Which of 9 crystals of space group P2/m that contain tellurium has a bulk modulus of 28.32 GPa, within 0.30 GPa? We calculate the bulk modulus for one candidate at a time with PET-MAD-S 1.6+D3(BJ) in UPET 0.3.1. The table below collects the formation energy of the candidates from earlier calculations.

```
candidate  formation energy (eV/atom)
Sb2TeSeS                        -0.20
BiSbTe3                         -0.22
BiSbTeSe2                       -0.29
BiSbTeS2                        -0.28
ScSbTeSe2                       -0.95
SbAsTeSe2                       -0.10
BiSbTeSeS                       -0.29
Ga2Te2ICl                       -0.75
AsPTe3                           0.08
```

The search draws on earlier results for crystals of space group P2/m that contain tellurium, which show that a higher formation energy mostly comes with a higher bulk modulus.

A calculation on Sb2TeSeS opens the search and returns 36.11 GPa.

Too high, so we turn to Ga2Te2ICl, whose formation energy of -0.75 eV/atom is lower. It gives 18.63 GPa.

Since the value is too low, the next choice is BiSbTe3, with a higher formation energy of -0.22 eV/atom. The calculation returns 28.16 GPa.

With this result, the crystal matches the target, and the search finishes.